# Looking through crystals that contain bromine for a target density

Here is how I searched the 12 crystals that contain bromine for one with a density of 3.855 g/cm³, to within 0.040 g/cm³. Each density was calculated separately with PBEsol in VASP 6.6.1. Below is a table of the candidates with their mean atomic mass, known in advance.

```
candidate        structure  mean atomic mass (u)
Ag2IBr                Amm2                 105.6
Cs3SnPb2Br9          P-3m1                 110.1
RbPbI2Br              Pmmm                 125.3
CaFeBrO2              C2/m                  41.6
Cs2BrCl            Heusler                  95.3
Cs2TiBr3Cl3            R3m                  73.3
BaIBr         half-Heusler                 114.7
K2AgWBr6             Fm-3m                  84.9
K2GaTlBr6            Fm-3m                  83.2
Cs2Pb2Br3Cl3          Pmmm                 102.6
K4PBr                 R-3m                  44.5
Cs2Cu2Br3Cl3            Cm                  73.9
```

Among crystals that contain bromine, a higher mean atomic mass has mostly gone with a higher density in earlier results, which helped decide which candidate to try. I started with K2AgWBr6, whose density came out at 4.779 g/cm³. Since the result was above the target, I moved to Cs2Cu2Br3Cl3, with a lower mean atomic mass of 73.9 u, and got 4.378 g/cm³. This was too high, which called for a lower mean atomic mass. I chose K4PBr at 44.5 u, and the result was 1.868 g/cm³. On a straight line through the previous two points the target falls at a mean atomic mass of about 67.8 u. Taking the nearest candidate left, Cs2TiBr3Cl3 (73.3 u), gave 3.862 g/cm³. This is therefore the crystal the search was meant to find, reached after four runs.